Finding the biaxial strain in the (110) plane that gives ZrHfAs3Se (P4mm) a desired mean nearest-neighbour distance

This section seeks the biaxial strain in the (110) plane at which ZrHfAs3Se (P4mm) attains a mean nearest-neighbour distance of 2.7120 Å, to within 0.0010 Å, using LDA as implemented in the unnamed plane-wave code. Calculations are available only at 0, +1, +2 and +3 %, so the answer can be given only in terms of these settings.

The search begins at +1 %, where the calculation yields 2.7299 Å. With the value too high and only one point available, it is unclear which way the setting should move, so a further run is made at +2 %, where the result is 2.7200 Å. A straight line through the last two runs reaches the target at about +2.8 %. The nearest available setting is +3 %, which gives 2.7114 Å. With this value inside the tolerance, the search is complete, having taken three runs in total.